**Selecting among crystals that contain magnesium by maximum zone-centre phonon frequency without LO shift**

To find which of 12 crystals that contain magnesium has a maximum zone-centre phonon frequency without LO shift of 370 cm⁻¹ within 20 cm⁻¹, candidates are calculated singly with PET-OMat-S in UPET 0.3.1. The following values of volume per atom come from earlier calculations on the candidates.

```json
[
  {"candidate": "MgGa2C2 (P-6m2)", "volume per atom (Å³)": 13.9},
  {"candidate": "MgTiSb2S6 (R3)", "volume per atom (Å³)": 22.7},
  {"candidate": "Mg4Cd4Se3S5 (R3m)", "volume per atom (Å³)": 26.0},
  {"candidate": "Sr2MgWO6 (I4/m)", "volume per atom (Å³)": 12.9},
  {"candidate": "Mg3NCl3 (Pm-3m)", "volume per atom (Å³)": 17.1},
  {"candidate": "Mg2GeSe3 (P-3m1)", "volume per atom (Å³)": 21.7},
  {"candidate": "MgTiOs2C4 (P4mm)", "volume per atom (Å³)": 12.0},
  {"candidate": "La2Mg17 (R-3m)", "volume per atom (Å³)": 24.8},
  {"candidate": "Mg2Zn5CdS8 (R3m)", "volume per atom (Å³)": 21.6},
  {"candidate": "MgMn3Cu2O8 (R-3m)", "volume per atom (Å³)": 10.7},
  {"candidate": "Mg3Cu3Bi4 (P-43m)", "volume per atom (Å³)": 27.6},
  {"candidate": "Mg5TeSe4 (I-4m2)", "volume per atom (Å³)": 28.4}
]
```

Earlier results for crystals that contain magnesium show that those with a larger volume per atom mostly have a lower maximum zone-centre phonon frequency without LO shift. This trend guided the choice of candidates. The search starts with Sr2MgWO6, which gives 811 cm⁻¹. The target lies below this value, so MgTiSb2S6, at a larger volume per atom of 22.7 Å³, is calculated next: 334 cm⁻¹. Linear estimation places the target at a volume per atom near 22.0 Å³. Among the candidates left, Mg2GeSe3 lies nearest, at 21.7 Å³, and its result is 300 cm⁻¹. With Mg2GeSe3, the result moves the wrong way despite the rule of thumb, so the volume per atom does not explain everything. The search proceeds. Since the value is below the target, Mg2Zn5CdS8 is chosen for its smaller volume per atom of 21.6 Å³. Its result is 383 cm⁻¹. The crystal matches the target of 370 cm⁻¹. The search ends after four runs.